At which share of Sn replaced by Pb does the formation energy of Sn3O4 (P2_1/c) reach -1.23 eV/atom, give or take 0.04 eV/atom? Calculations with rev-vdW-DF2 in VASP can answer that. Results can be obtained for 0, 16.7, 66.7, 83.3 and 100 % and nothing in between.

To begin with, a run at 66.7 % gives -1.33 eV/atom. Since the result falls short and one run says nothing about the direction, we try 0 %, which gives -1.61 eV/atom. On a straight line through the last two points, the target sits at about 91 %. The closest setting available is 83.3 %, with a result of -1.30 eV/atom. This is closer, but not there yet. The next run goes further, to 100 %, and gives -1.12 eV/atom. The search ends without a match. Settings 83.3 % and 100 % sit next to each other and bracket the target of -1.23 eV/atom, but both results miss it by more than the tolerance. Of the two, 83.3 % comes closer, with -1.30 eV/atom. Drawing a straight line between them puts the target at roughly 90 %.

The table below lists every run described above, in the order in which they were made.

```
share replaced (%)  formation energy (eV/atom)
66.7                                     -1.33
0                                        -1.61
83.3                                     -1.30
100                                      -1.12
```